## A search among crystals of space group P-1 for a given band gap

The target is a band gap of 5.3 eV, within 0.2 eV, among 10 crystals of space group P-1. We evaluate the candidates singly with PBE+D3(BJ) in the unnamed code. The table lists the mean atomic mass of each candidate, which is already known.

```
candidate,mean atomic mass (u)
BH12C4N,4.7
H5C3,5.1
AsPH8C4S2O,14.2
S,32.1
N,14.0
BH8C2N,4.7
ZrS2,51.8
H2C2O,8.4
HgH4C4N2Cl2,27.0
F,19.0
```

The search draws on earlier results for crystals of space group P-1, in which the band gap is mostly smaller where the mean atomic mass is higher.

Our first calculation, on S, returns 0.0 eV. Since the value lies below the target, we choose a lower mean atomic mass and calculate BH12C4N (4.7 u), which gives 5.4 eV. This crystal meets 5.3 eV, and the search concludes.